A crystal with a maximum zone-centre phonon frequency without LO shift of 409.69 cm⁻¹, to within 20.00 cm⁻¹, is to be found among 15 crystals of space group P6_3/mmc. Each candidate is calculated in turn with PBEsol in the unnamed code.

Values of the bulk modulus from earlier calculations are given below for all candidates.

<table>
<tr><th>candidate</th><th>bulk modulus (GPa)</th></tr>
<tr><td>Nb2Al3Pt</td><td>178.7</td></tr>
<tr><td>OsB2</td><td>340.2</td></tr>
<tr><td>V4SiC3</td><td>258.3</td></tr>
<tr><td>Nb2GaC</td><td>193.5</td></tr>
<tr><td>HfNbN2</td><td>304.8</td></tr>
<tr><td>AlCuO2</td><td>181.9</td></tr>
<tr><td>LaGaAu</td><td>80.1</td></tr>
<tr><td>C</td><td>450.4</td></tr>
<tr><td>Hf2AlN</td><td>164.0</td></tr>
<tr><td>HfTiSi</td><td>147.8</td></tr>
<tr><td>Al3Co</td><td>136.2</td></tr>
<tr><td>NaLiS2</td><td>31.9</td></tr>
<tr><td>ZrHfN2</td><td>270.5</td></tr>
<tr><td>Hf2GaC</td><td>149.9</td></tr>
<tr><td>CdWN2</td><td>208.3</td></tr>
</table>

Among crystals of space group P6_3/mmc, a higher bulk modulus has mostly been found together with a higher maximum zone-centre phonon frequency without LO shift in earlier results, and the selection was guided accordingly. The first candidate is C, and its maximum zone-centre phonon frequency without LO shift comes out as 1310.27 cm⁻¹. Since the value is too high, a candidate with a lower bulk modulus is chosen. LaGaAu (80.1 GPa) gives 180.03 cm⁻¹. A straight line through the last two results puts the target at a bulk modulus of about 155.3 GPa. Of the remaining candidates, Hf2GaC comes closest with 149.9 GPa, and it gives 610.69 cm⁻¹. A straight line through the last two results puts the target at a bulk modulus of about 117.3 GPa. Of the remaining candidates, Al3Co comes closest (136.2 GPa), and it gives 401.26 cm⁻¹. The target 409.69 cm⁻¹ is thereby met, so this crystal was taken as the one looked for.